### Reaching a set volume per atom in ZrHf2TiO8 (Cm) by adjusting the strain along [001] under uniaxial stress

For ZrHf2TiO8 (Cm), the strain along [001] under uniaxial stress is varied until the volume per atom reaches 13.221 Å³ within 0.010 Å³. Each run is a PBEsol calculation in VASP. No values are stored for settings other than -1.5, 0, +1.5 and +3 %.

Starting at 0 % gives a value of 13.277 Å³. The value so far is too high. Since stretching a crystal usually gives it more volume, the next run uses −1.5 %, which gives 13.223 Å³. This is within the tolerance, so the search ends here.